### Screening crystals of three elements by minimum direct gap

We calculate the minimum direct gap of 11 crystals of three elements one after the other with evGW@r2SCAN in VASP, until a value lies within 0.1 eV of 1.2 eV. Before the property calculations, each structure was relaxed with PBEsol. The mean atomic mass of each candidate, known beforehand, is listed here.

| candidate | structure | mean atomic mass (u) |
|---|---|---|
| CsMnSb | P4/nmm | 103.20 |
| AgBiTe2 | R3m | 143.01 |
| RbMnSb | P4/nmm | 87.39 |
| CrSbO3 | R3c | 44.35 |
| ZnCd3Te4 | P-43m | 114.13 |
| AgBiS2 | R3m | 95.24 |
| KTlO | C2/m | 86.49 |
| MgZnO2 | I-42d | 30.42 |
| ZnCd3Se4 | P-43m | 89.81 |
| KMnSb | P4/nmm | 71.93 |
| B3AsP2 | Pmm2 | 28.22 |

Earlier results show a trend for crystals of three elements. Those whose mean atomic mass is higher mostly have a smaller minimum direct gap, and this guides the selection.

For KTlO, the first candidate, the minimum direct gap comes out at 3.1 eV.

Too high. Next is ZnCd3Te4, whose mean atomic mass is higher at 114.13 u. Result: 2.0 eV.

Linear estimate from the last two results: a mean atomic mass of about 134.23 u. Nearest remaining candidate: AgBiTe2 (143.01 u). Result: 1.2 eV.

This is the crystal the search was looking for.